Using MACE with MACE-MPA-0, we look for the biaxial strain in the (10-10) plane at which the mean nearest-neighbour distance of Ni4CuAgSn2 (R-3m) comes to 2.5862 Å, to within 0.0020 Å. At settings other than -1.5, -0.75, 0, +0.75 and +1.5 %, no runs can be done.

A first calculation at +0.75 % returns 2.5791 Å. Next is +1.5 %, chosen because stretching a crystal usually moves its atoms apart and the value so far is too low. It gives 2.5863 Å. This falls within the tolerance, so the search for 2.5862 Å ends with two runs. By interpolation, the setting for exactly 2.5862 Å is roughly +1.490 %.